The target is a mean nearest-neighbour distance of 2.4440 Å for Mo3TeS5 (single layer), with a tolerance of 0.0008 Å. The setting to be varied is the biaxial strain in its plane. All runs use PET-MAD-S 1.6 in UPET. Runs are possible at 0, +0.5, +1 and +2 %, and at no other setting.

We begin at 0 %. The result is 2.4402 Å.

So far the result is too low. It is known that stretching a crystal usually moves its atoms apart. The search therefore moves to +1 %. The value there is 2.4485 Å.

A linear estimate from the last two results points to about +0.46 %. We take the closest setting, +0.5 %, and obtain 2.4444 Å.

The result is close enough to 2.4440 Å. The search is complete after three runs.

The table gives every run from the steps above. Rows follow the order of calculation.

| strain (%) | mean nearest-neighbour distance (Å) |
|---|---|
| 0 | 2.4402 |
| 1 | 2.4485 |
| 0.5 | 2.4444 |